Change in volume per atom among phosphorus-doped crystals

Using MACE-MPA-0 in MACE, we calculate the change in volume per atom of 12 phosphorus-doped crystals one by one until we find a change in volume per atom of 2.3 % within 0.2 %. From earlier calculations we have the following values of distance to the site's neighbours for the candidates.

| candidate | crystal structure | defect | mean distance to neighbours (Å) |
|---|---|---|---|
| Cd2SeS | P-4m2 | P-doped, +3% biaxial strain in the (001) plane, cell of 32 atoms | 2.5043 |
| ZrHfCN | R3m | P-doped, cell of 28 atoms | 2.4665 |
| Ta4N5 | I4/m | P-doped, cell of 36 atoms | 2.3571 |
| ZrTiN2 | P4/mmm | P-doped, cell of 32 atoms | 2.3638 |
| AlGa2N3 | Cm | P-doped, cell of 36 atoms | 2.2135 |
| Si3C | R-3m | P-doped, cell of 32 atoms | 2.2995 |
| BaAl2O4 | P6_322 | P-doped, cell of 42 atoms | 2.2948 |
| TiSiC2 | P6_3mc | P-doped, cell of 32 atoms | 2.2499 |
| MgCd3S4 | P2_1/m | P-doped, cell of 32 atoms | 2.6936 |
| Ta2Si3C5 | R3m | P-doped, cell of 30 atoms | 2.2970 |
| LaTaO4 | Cmc2_1 | P-doped, cell of 24 atoms | 2.3696 |
| ZrTi3O8 | P2 | P-doped, cell of 24 atoms | 2.2075 |

Earlier results for phosphorus-doped crystals show that those with a larger distance to the site's neighbours mostly have a smaller change in volume per atom. We use this to decide which candidate to try next.

For P-doped Cd2SeS, the first crystal we calculate, the change in volume per atom is 0.3 %. The result is below target, so P-doped ZrTiN2, with a smaller distance to the site's neighbours of 2.3638 Å, is next. It gives 2.4 %. We have found the crystal we were looking for, after two runs.